Task: find the share of C replaced by N that brings the density of states near the Fermi level of TiC (rock salt) to 0.300 states/eV per atom. The result may deviate by 0.010 states/eV per atom. We compute with LDA in Quantum ESPRESSO. The search is limited to the settings 0, 25, 50, 75 and 100 %.

At 25 %, the first run yields 0.224 states/eV per atom.

The value is too low. With one run, the direction is unclear. We add a run at 50 %, with result 0.302 states/eV per atom.

0.302 states/eV per atom is close enough to 0.300 states/eV per atom. The search ends at 50 %, after two runs.

Between the runs, the value would be exactly 0.300 states/eV per atom near 49.4 %.